# Target band gap: a search among crystals that contain selenium

Which of the 11 crystals that contain selenium has a band gap of 0.33 eV, to within 0.06 eV? The band gap is calculated for one candidate at a time with PBE+D3(BJ) in VASP. These calculations start from structures that had already been relaxed with LDA. The candidates, with their known values of mean atomic mass, are as follows.

| candidate | structure | mean atomic mass (u) |
|---|---|---|
| GaIn3Se4 | I-42m | 91.3 |
| GeSeS | I2_12_12_1 | 61.2 |
| Cs5SeCl3 | P-62m | 94.4 |
| GeSeS | Cc | 61.2 |
| TlBiTeSe | R3m | 155.0 |
| K5SeCl3 | P-62m | 42.3 |
| GeSeS | Pc | 61.2 |
| Na2H2SeO | Pm | 23.8 |
| Rb5SeCl3 | P-62m | 68.1 |
| GeSeS | P1 | 61.2 |
| GaCuSe2 | I-42d | 72.8 |

Earlier results for crystals that contain selenium show that those with a higher mean atomic mass mostly have a smaller band gap, and this guides the choice of the next candidate.

For the first candidate, GeSeS (Cc), the result is 1.59 eV.

Since the value is too high, GaIn3Se4 is tried next because of its higher mean atomic mass of 91.3 u. Its result is 0.00 eV.

Since the value is too low, GaCuSe2 is tried next because of its lower mean atomic mass of 72.8 u. Its result is 0.30 eV.

That matches the target within the tolerance, and the search stops.